# Determining the biaxial strain in the (010) plane needed for a given in-plane stress of ZrHf2TiN4 (Cm)

Our question concerns ZrHf2TiN4 (Cm): for which biaxial strain in the (010) plane is its in-plane stress equal to 14.59 GPa, within a tolerance of 2.00 GPa? We answer it by calculation, using VASP with PBEsol. The available settings are limited to -3, -1.5, +1.5 and +3 %, and the answer must be sought among these.

At +1.5 %, the calculated value is 7.81 GPa. Our result is too low, and we use what is known to decide the next step. As more stretching needs more tensile stress, the appropriate setting is +3 %. With it we obtain 14.80 GPa. With this result the target is met within the tolerance. In total the search required two runs. Interpolation between the runs places the exact value of 14.59 GPa at about +2.95 %.